## The biaxial strain in the (001) plane at which GaInN2 (P-4m2) reaches a target mean nearest-neighbour distance

For GaInN2 (P-4m2), we search for the biaxial strain in the (001) plane that gives a mean nearest-neighbour distance of 2.0166 Å, within 0.0005 Å, using PBE+D4 as implemented in VASP. We compute this quantity only at -0.5, 0, +0.5 and +1 %.

A first calculation at +1 % gives 2.0257 Å.
So far the value is too high. The known trend that stretching a crystal usually moves its atoms apart points toward +0.5 %, and the run there produces 2.0227 Å.
A straight line through the last two runs reaches the target at about −0.52 %. The nearest available setting, −0.5 %, gives 2.0166 Å.
This result lies within the tolerance, and the search ends.